Selection of crystals that contain phosphorus by mean nearest-neighbour distance

For 14 crystals that contain phosphorus, the mean nearest-neighbour distance is not yet known. The crystal that reaches 2.3653 Å, within 0.0200 Å, is located by calculating the candidates successively with MACE-MPA-0 in MACE.

The following table gives the mean atomic mass of every candidate, which is available beforehand:

| candidate | mean atomic mass (u) |
|---|---|
| Fe6Ni2As3P (Pm) | 59 |
| Ti2PN (P4/mmm) | 35 |
| SnPTe3 (P2_1/c) | 106 |
| AlP (wurtzite) | 29 |
| Fe2P3H3O9 (P6_3/m) | 21 |
| Sc2AlGa3P3N3 (Cm) | 38 |
| Ga3InAs2P2 (Pmm2) | 67 |
| Ga2InP3 (P3m1) | 58 |
| ZrZn4As2P2 (P4/mmm) | 63 |
| B4Sb3P (P-43m) | 55 |
| Al2Ga3P5 (R3m) | 42 |
| Al4Ga3As3P4 (R3m) | 48 |
| InCd2PO2 (I4/mmm) | 67 |
| AlInAsP (P3m1) | 62 |

The selection is guided by a trend found earlier for crystals that contain phosphorus: those with a higher mean atomic mass tend to have a larger mean nearest-neighbour distance.

The first calculation concerns AlInAsP, and the result is 2.4986 Å.

The value lies above the target. The search therefore turns to Al4Ga3As3P4, whose mean atomic mass of 48 u is lower, and obtains 2.3990 Å.

A straight line through the last two results places the target at a mean atomic mass of about 43 u. Of the remaining candidates, Al2Ga3P5 comes nearest (42 u), and it gives 2.3791 Å.

This value agrees with the target of 2.3653 Å within the tolerance, so this crystal is the one sought.